**Setting the mean nearest-neighbour distance of CaMg2Sb2 (P-3m1) through the biaxial strain in the (0001) plane**

The aim is to find the biaxial strain in the (0001) plane at which CaMg2Sb2 (P-3m1) has a mean nearest-neighbour distance of 2.976 Å, to within 0.003 Å. Calculations use PBEsol in VASP. The available settings are 0, +1, +2 and +3 %. No other settings can be run.

The search begins at 0 %, which gives 2.920 Å.

So far the value is too low. We know that stretching a crystal usually moves its atoms apart. The search therefore moves to +1 % and obtains 2.939 Å.

A straight line through the last two runs reaches the target at about +2.9 %. The nearest available setting is +3 %. It gives 2.974 Å.

This is within the tolerance, so the search ends.